For HgS (zinc blende), the aim is to find the share of Hg replaced by Pb at which the lattice parameter a becomes 6.197 Å, within 0.030 Å. This was done with PBEsol, using the unnamed plane-wave code. I should say that runs are possible at 0, 25, 50, 75 and 100 % and at nothing in between.

The first setting tried was 100 %, and it gave 6.543 Å.

The first run was at one end of the available settings, and its result came out too high. That leaves only the settings on one side, so the next run used 50 %, which gives 6.199 Å.

This result is close enough to 6.197 Å, so no further runs are needed. The search took two runs in total.